Which of 13 crystals that contain barium has a bulk modulus of 25.9 GPa, within 5.0 GPa? The bulk modulus is calculated for one candidate at a time, with PBEsol in Quantum ESPRESSO 7.5.

Table of formation energies, one per candidate, from earlier calculations:

```
candidate                  formation energy (eV/atom)
BaCa2S3 (P-3m1)                               -2.1551
BaPb2S3 (P-3m1)                               -1.0686
Ba2ZrSnO6 (P4/mmm)                            -2.8592
BaAsH (R3m)                                   -0.7453
BaSrMg4Sb4 (C2/m)                             -0.7730
BaNbO3 (cubic perovskite)                     -2.9672
Ba2LiBrO6 (Fm-3m)                             -1.5326
BaAgSF (P4/nmm)                               -2.0660
Ba2MgWSe6 (Fm-3m)                             -1.0321
BaSrSi (half-Heusler)                         -0.3160
Ba2MgSO6 (Fm-3m)                              -2.1761
BaSrTiO4 (I4mm)                               -3.1199
Ba2SbCl (R-3m)                                -1.6332
```

Guide for this search: among crystals that contain barium, those with a higher formation energy mostly have a lower bulk modulus. This comes from earlier results. The first candidate is Ba2LiBrO6. Its bulk modulus comes out as 90.8 GPa. That is too high. Next comes a crystal with a higher formation energy: BaSrSi, at -0.3160 eV/atom. It gives 25.8 GPa. This is the crystal the search was for. The search ends.